### A target band gap among crystals that contain boron

We seek a crystal among 11 crystals that contain boron with a band gap of 0.4 eV, within 0.1 eV. The band gap is computed for one candidate at a time. The calculations use LDA (VWN) in FLEUR MaX-R8.1. The geometry of each crystal was first relaxed with PBEsol.

The table below lists the known mean atomic mass of each candidate.

```
candidate    structure  mean atomic mass (u)
TaB2            P6/mmm                  67.5
GaBPN             P3m1                  31.4
GaBP2            P-4m2                  35.6
AlB2As3           Imm2                  45.6
Ir5B4         P6_3/mmc                 111.6
BAs        zinc blende                  42.9
GaB2As2P          P3m1                  45.4
Pt4BC           I4/mmm                 133.9
FeCoB             Fmmm                  41.9
AlBN2             P3m1                  16.5
Al2BAsP2         I-4m2                  33.6
```

The choice rests on earlier results for crystals that contain boron. There, a higher mean atomic mass mostly comes with a smaller band gap.

The first candidate is Pt4BC. Its band gap comes out as 0.0 eV. Too low. The next candidate needs a lower mean atomic mass. We take Ir5B4, at 111.6 u. The result is 0.0 eV. The result lies below the target. So we move to a lower mean atomic mass. TaB2, with 67.5 u, gives 0.0 eV. This is too low. So a crystal with a lower mean atomic mass comes next. That is AlB2As3, with a mean atomic mass of 45.6 u. It gives 0.4 eV. The result meets 0.4 eV. So this crystal is the answer.